# Progress report: searching crystals that contain selenium for a chosen effective electron mass

Which of the 9 crystals that contain selenium reaches an effective electron mass of 0.253 mₑ, within 0.030 mₑ? We answer this by calculating candidates one at a time with LDA in GPAW 26.7.0. We did not relax the structures with the same method. They had been relaxed with HSE06+D3 before these calculations. Below are the values of band gap for all candidates, as obtained in earlier calculations.

```
candidate    structure  band gap (eV)
MoSe2              R3m            0.9
GeSeS               Pc            1.6
GaSe             P-6m2            0.8
Ga8Se5S3          P3m1            0.9
Al2Se5            C2/m            1.1
H2SeC10O2F4        P-1            3.0
Bi2TeSeS          C2/m            0.3
Bi4TeSe3S2          Cm            0.3
AsSe2               C2            1.1
```

Among crystals that contain selenium, a larger band gap has mostly gone together with a larger effective electron mass in earlier results. That trend helps decide which candidate to try next. A first run for Bi2TeSeS yields 0.103 mₑ. The result is below the target, which points to a crystal with a larger band gap. Next is GaSe (0.8 eV), giving 0.109 mₑ. The target lies higher, so we went to a crystal with a larger band gap: Al2Se5, at 1.1 eV, which gives 0.253 mₑ. With this value inside the tolerance, the search is complete and this crystal is the answer.